The biaxial strain in the (0001) plane is sought at which HfSnS4 (P-3m1) has a maximum zone-centre phonon frequency without LO shift of 351 cm⁻¹ (tolerance 1 cm⁻¹). Runs are done with PBE+D3(BJ) in VASP 6.6.1. The search is confined to -0.8, 0, +0.8 and +1.6 %, since runs are possible at these settings only.

The initial calculation is made at -0.8 % and returns 361 cm⁻¹. With +0.8 %, the next run gives 350 cm⁻¹. This follows from the first run, which used the outermost setting and returned a value that was too high, so only one side of the range was left to search. This is within tolerance of the target, and the search ends.